The task is to find, among 8 crystals of three elements, a crystal whose density is 5.15 g/cm³ to within 0.20 g/cm³. Each candidate is calculated separately using VASP 6.6.1 with r2SCAN.

For every candidate I already have the mean atomic mass, given in this table.

```
candidate  structure  mean atomic mass (u)
Sr2VO4        I4/mmm                  41.5
GaIn3N4        Pm-3m                  58.8
NbMo2N3        P-3m1                  54.5
Hg6Te5Se        P2/m                 160.0
Hf3W2C5        I-4m2                  96.3
Co3IrSi8        Cmmm                  49.5
PdPtSe2        P-3m1                 114.9
La3AlO6       Cmc2_1                  54.0
```

Earlier results for crystals of three elements indicate that the density tends to be higher when the mean atomic mass is higher, so I chose candidates with this in mind.

I started with Co3IrSi8. Its density comes out as 6.24 g/cm³.

Above target, so the next candidate is Sr2VO4, with a lower mean atomic mass of 41.5 u. It gives 5.24 g/cm³.

I therefore ended the search here, since this is the crystal I set out to find.